The question here is at which pressure the lattice parameter c of HfTiPb2O6 (P4/mmm) reaches 7.99 Å, within 0.01 Å, and calculations with PET-MAD-S 1.6 in UPET are used to answer it. The calculations, however, can be carried out only at the settings 0, 2, 4 and 8 GPa, and the answer must therefore be sought among these values.

The first run, at 0 GPa, gives 8.01 Å.

It is known that pressure usually shortens the lattice parameters. With the current value too high, this fixes the side on which the search must continue, and the run with 2 GPa returned 7.98 Å. The value is within the tolerance, so the search stops at this point.